**Matching a target band gap within crystals that contain selenium**

Calculations with HSE06@PBE in GPAW are used, one candidate at a time, to find which of 9 crystals that contain selenium reaches a band gap of 2.704 eV, allowing 0.080 eV. Atomic positions and cells were taken from a prior relaxation with PBE. What is known beforehand is the mean atomic mass of each candidate, as given below.

| candidate | structure | mean atomic mass (u) |
|---|---|---|
| ZnCd3Se3S | Pm | 83.95 |
| AgSbSe2 | P3m1 | 96.89 |
| Zn2Cd2SeS3 | Pmm2 | 66.34 |
| MgSnPb3Te2Se3 | Cm | 125.67 |
| K2ZrZnSe4 | F-43m | 68.84 |
| CaZn3Se4 | Amm2 | 69.01 |
| BeSe | P4_2/mnm | 43.99 |
| Mg6Te2SeS3 | P31m | 48.02 |
| Ge8Te3Se3S2 | Pmm2 | 79.05 |

Earlier results for crystals that contain selenium show that those with a higher mean atomic mass mostly have a smaller band gap, and this guides the choice of candidates.

The first candidate is MgSnPb3Te2Se3, with a calculated band gap of 0.769 eV. To bring the result up, a crystal with a lower mean atomic mass is needed, and Ge8Te3Se3S2, with a mean atomic mass of 79.05 u, gives 0.446 eV. With Ge8Te3Se3S2 the value went the wrong way, despite what the mean atomic mass suggested, so more than the mean atomic mass is at work here. Further candidates follow. As the result is too low, the search moves to a lower mean atomic mass and takes Mg6Te2SeS3 (48.02 u), which comes out at 2.734 eV. With this the result falls inside the tolerance, which identifies the crystal that was looked for.